At which biaxial strain in the (0001) plane does the mean nearest-neighbour distance of Ti2CrMo5N8 (P3m1) reach 2.156 Å, within 0.002 Å? Calculations with PBE in VASP answer this. Calculations are available only at the following settings: 0, +1, +2 and +3 %.

Starting at 0 %, the run gives 2.132 Å. So far the result is too low. It is known that stretching a crystal usually moves its atoms apart. The search therefore continues with +2 % and obtains 2.150 Å.

Drawing a straight line through the last two results puts the target near +2.7 %. At the nearest setting, +3 %, the result is 2.160 Å. Neither +2 % nor +3 % gives a result within the tolerance, although the target of 2.156 Å falls between them and no setting lies in between. Of the two, +3 % comes closer, with 2.160 Å. A straight line through both results meets the target at roughly +2.6 %.